## Target Debye temperature in crystals of space group R3: a candidate search

Which of 13 crystals of space group R3 has a Debye temperature of 431.6 K, within 10.0 K? This was determined by calculating the Debye temperature of one candidate at a time in tblite with GFN1-xTB.

The following table lists the previously calculated mean nearest-neighbour distance of each candidate.

| candidate | mean nearest-neighbour distance (Å) |
|---|---|
| Ge7C5 | 1.8797 |
| ScGa3O6 | 1.8876 |
| ScGa5N6 | 1.9842 |
| In8AsP7 | 2.5569 |
| Ga5InAs6 | 2.4851 |
| Co6PdPtSi8 | 2.4029 |
| AlGa7As6N2 | 2.2234 |
| Al8AsP7 | 2.3541 |
| B6PN5 | 1.6170 |
| YAl2Ga5O12 | 1.9116 |
| Si6Ge7Sn | 2.4661 |
| Ge7Sn5 | 2.5229 |
| Co3RhSi4 | 2.4010 |

Since earlier results for crystals of space group R3 show that a lower Debye temperature is mostly found together with a larger mean nearest-neighbour distance, the candidates were chosen accordingly.

YAl2Ga5O12 was calculated first and gives 344.7 K. The value is too low. A candidate with a smaller mean nearest-neighbour distance, Ge7C5 at 1.8797 Å, was calculated next and yields 497.9 K. To bring the result down, ScGa3O6 was tried, having a larger mean nearest-neighbour distance of 1.8876 Å. It gives 429.0 K. This crystal meets the tolerance and is the one that was looked for.